Search over share of Cl replaced by I for a target mean nearest-neighbour distance in CoCl2 (single layer)

Calculations with PBE in SIESTA serve to locate the share of Cl replaced by I at which CoCl2 (single layer) reaches a mean nearest-neighbour distance of 2.6981 Å, within 0.0300 Å. The available settings were limited to 0, 25, 75 and 100 %.

The first run, at 75 %, gives 2.6322 Å. A second run at 100 % is needed, because the value is too low and one point alone does not show the direction. It gives 2.7929 Å. The search ends without a match. Settings 75 % and 100 % are neighbours and their results bracket 2.6981 Å, yet both fall outside the tolerance. Of the two, 75 % comes closest at 2.6322 Å. Linear interpolation puts the target at about 85 %.